We want to know at which biaxial strain in the (001) plane the minimum direct gap of ZrHfO4 (P-4m2) comes to 4.36 eV, give or take 0.01 eV. The calculations were done with PBE in GPAW 26.7.0. Keep in mind that we can run it at -1.5, -1, -0.5 and 0 %, and at no other setting.

At 0 %, the first calculation gave 4.33 eV. Next comes -1 %, with a result of 4.40 eV. The reason for this choice is that the first run, at an end of the available settings, gave a value that was too low, which leaves only one side open. Going by a straight line through the last two points, the target should be reached near -0.43 %. The nearest available setting, -0.5 %, gave 4.36 eV. With 4.36 eV at -0.5 %, the target is met. In all, this took three runs.

The table below lists every run from the steps above, in the order they were done.

```json
[
  {"strain (%)": 0, "minimum direct gap (eV)": 4.33},
  {"strain (%)": -1, "minimum direct gap (eV)": 4.40},
  {"strain (%)": -0.5, "minimum direct gap (eV)": 4.36}
]
```